Reaching a target band gap in H2C3S2 (P2_1/c) by adjusting the pressure

The question here is at which pressure the band gap of H2C3S2 (P2_1/c) reaches 0.798 eV, within 0.030 eV. We answer it with LDA calculations in GPAW. For the geometry, we relied on structures that had already been relaxed with r2SCAN+D3(BJ). The available settings are limited to 0, 1.5, 3, 4.5 and 6 GPa.

The first calculation is done at 0 GPa. It comes out at 1.229 eV.
The value from the first run, made at one end of the range of settings, is too high. The remaining candidates all lie on one side of it. Taking 1.5 GPa next, we get 1.049 eV.
The last two runs, joined by a straight line, put the target at roughly 3.6 GPa. At 3 GPa, the closest setting to that, the result is 0.920 eV.
From a straight line through the previous two runs, the estimate is about 4.4 GPa. The next run is at 4.5 GPa, as near to it as we can get, giving 0.813 eV.
This is close enough to the target, and no further runs are needed.